Tuning the volume per atom of Si3N4 (Fd-3m) by share of Si replaced by Ge

This brief looks for the share of Si replaced by Ge at which Si3N4 (Fd-3m) has a volume per atom of 9.80 Å³, to within 0.06 Å³. The calculations use PBE and are run with Quantum ESPRESSO. For reference, the available settings are 0, 16.7, 66.7, 83.3 and 100 %, and no others.

Starting at 83.3 %, the calculation gives 9.94 Å³. That lies too high. To see how the value responds, a second run follows at 16.7 %, giving 8.74 Å³. Between 16.7 % and 83.3 % the value passes the target, so 66.7 % is tried next and gives 9.62 Å³. The search stops here with no setting found. The target of 9.80 Å³ falls between the results for the neighbouring settings 66.7 % and 83.3 %, but both miss the tolerance. The closest result is 9.94 Å³, for 83.3 %. Between them, a straight line reaches the target at about 76 %.

Below, the runs described in this text are set out in the order they were done.

| share replaced (%) | volume per atom (Å³) |
|---|---|
| 83.3 | 9.94 |
| 16.7 | 8.74 |
| 66.7 | 9.62 |